The question here is at which pressure the lattice parameter c of Ti3SnPb2O9 (P4/mmm) comes to 11.8427 Å, to within 0.0080 Å. Calculations with PBE in VASP are used to find it. Only the following settings can be computed: 0, 2, 4 and 8 GPa.

A first run at 8 GPa gives a value of 11.7180 Å.

We know that pressure usually shortens the lattice parameters. With the current value too low, this points to 4 GPa as the next setting, and the run there gives 11.7967 Å.

If we draw a straight line through the last two results, it meets the target near 1.7 GPa. We therefore run at 2 GPa, the closest available setting, and obtain 11.8390 Å.

This is within the tolerance, so the search ends here.

Let us collect the runs from this section in one table, keeping the order in which they were done.

\begin{tabular}{lr}
\hline
pressure (GPa) & c (Å) \\
\hline
8 & 11.7180 \\
4 & 11.7967 \\
2 & 11.8390 \\
\hline
\end{tabular}